The task is to find, among 12 crystals that contain lanthanum, one with a density of states near the Fermi level of 0.38 states/eV per atom within 0.02 states/eV per atom. Candidates are calculated one by one with SCAN in VASP. Structural relaxation preceded these calculations and used r2SCAN.

For each candidate, the mean atomic mass is already available:

| candidate | mean atomic mass (u) |
|---|---|
| LaC2 (I4/mmm) | 54 |
| LaAl2 (P6/mmm) | 64 |
| LaIn2 (Imma) | 123 |
| La2InNi2 (P4/mbm) | 102 |
| LaPd (Cmcm) | 123 |
| LaSi2 (I4/mmm) | 65 |
| LaAl2FeO6 (P4/mmm) | 34 |
| LaNi2Sn2 (I4/mmm) | 99 |
| La2CuO4 (I4/mmm) | 58 |
| LaRhAs (I4_1md) | 106 |
| LaZnAuAs2 (P3m1) | 110 |
| LaGe2 (I4/mmm) | 95 |

For crystals that contain lanthanum, earlier results link a higher mean atomic mass to a higher density of states near the Fermi level in most cases. The choice of the next candidate follows this trend.

The search starts with LaPd, which gives 0.72 states/eV per atom. This is too high, so the next candidate has a lower mean atomic mass: LaGe2, at 95 u. It gives 0.42 states/eV per atom. The result is too high. A crystal with a lower mean atomic mass follows, LaSi2 at 65 u, and gives 0.37 states/eV per atom. LaSi2 meets the target with 0.37 states/eV per atom, after three runs.